Candidates: 11 sheets that contain tin. Target electron affinity: 4.877 eV, within 0.090 eV. Method: PBE0@PBE in GPAW 26.7.0, one candidate at a time. These calculations start from structures relaxed with PBE+D3(BJ). Each candidate has a band gap from earlier calculations. These are listed below.

| candidate | form | band gap (eV) |
|---|---|---|
| SnS2 | single layer | 3.089 |
| Hf2SnSe3S3 | single layer | 1.913 |
| Mg2SnBr6 | 2 layers | 4.230 |
| Na2SnH6O6 | single layer | 6.387 |
| PtSnS4 | 2 layers | 2.694 |
| SnSe2 | 3 layers | 1.899 |
| SnO | 2 layers | 3.494 |
| SnSeS | single layer | 2.324 |
| GeSnS4 | single layer | 2.464 |
| Sn2SeS3 | 3 layers | 2.588 |
| Sn2BrN | 2 layers | 1.305 |

Among sheets that contain tin, a larger band gap mostly goes with a smaller electron affinity. Earlier results show this. The choice of candidate follows it.

The search starts with Mg2SnBr6. The result is 2.863 eV. That is too low. The next candidate has a smaller band gap: SnSe2, at 1.899 eV. It gives 4.830 eV. This is the crystal sought. The search ends after two runs.